The question here is which share of Hg replaced by Mg brings the volume per atom of ZnHgS2 (R3m) to 22.23 Å³, within 0.07 Å³. I ran PBEsol in VASP to find it. The available runs cover 0, 25, 50, 75 and 100 % and nothing in between.

The first run, at 50 %, gives 21.48 Å³. The value is too low. With a single run I cannot tell the direction, so I make a second run at 25 %, which gives 21.83 Å³. The value moved toward the target but not enough, so I try 0 %, further along. It gives 22.21 Å³. This lies close enough to the target of 22.23 Å³, and I stopped after three runs.